At which biaxial strain in the (0001) plane does the volume per atom of AlBSb2 (R3m) come to 24.0 Å³? The answer is found by calculations with PBEsol in VASP. A deviation of up to 0.1 Å³ is accepted. Calculations are restricted to the settings 0, +0.75, +1.5 and +2.25 %.

The search starts at 0 %. The result is 23.4 Å³.

The current value is too low. It is known that stretching a crystal usually gives it more volume. The search therefore moves to +1.5 %, which gives 24.0 Å³. The result matches the target of 24.0 Å³ within the tolerance. No further runs are needed.